Calculations with PBE+D3(BJ) in VASP are used to find out at which biaxial strain in the (0001) plane the strain normal to the plane of NbMoSe2S2 (P3m1) equals 0.24 %, to within 0.06 %. Only the settings -1.6, -0.8, +0.8 and +1.6 % can be computed.

The search starts at +0.8 %, where the result is -0.26 %. The next setting follows from the fact that a crystal that is stretched in a plane usually gets thinner across it. Since the value so far is too low, the run is made at -0.8 %, and the result is 0.26 %. This value matches 0.24 % within the tolerance, which ends the search.